## Finding a wanted density among crystals of space group Pm-3n

In this section I look among 11 crystals of space group Pm-3n for one whose density is 1.63 g/cm³, to within 0.40 g/cm³. Each candidate was calculated in turn with PBE, using VASP.

To guide the search, I use the mean atomic mass, which is known for all candidates and given below.

| candidate | mean atomic mass (u) |
|---|---|
| BN | 12.4 |
| Ag | 107.9 |
| BiH3 | 53.0 |
| Ru3B | 78.5 |
| RbP3 | 44.6 |
| Sn3C | 92.0 |
| BeH3 | 3.0 |
| PtRu3 | 124.6 |
| C | 12.0 |
| Ti | 47.9 |
| Zn3O | 53.0 |

Among crystals of space group Pm-3n, a higher mean atomic mass has mostly gone together with a higher density in earlier results, and I let this guide my choice.

For BeH3, the first candidate, I obtain 1.13 g/cm³.

As the value is too low, I went on to BN, whose mean atomic mass of 12.4 u is higher. The calculation gives 2.82 g/cm³.

A linear estimate from the last two results places the target near a mean atomic mass of 5.8 u. The closest remaining candidate is C (12.0 u), which gives 2.78 g/cm³.

In all, I made three runs in this search. On the evidence of those runs and of the rule by which candidates were chosen, the crystal I was seeking should have a mean atomic mass between 3.0 u and 12.0 u, but no candidate left untried lies in that interval. The closest value among my results was 1.13 g/cm³, obtained for BeH3.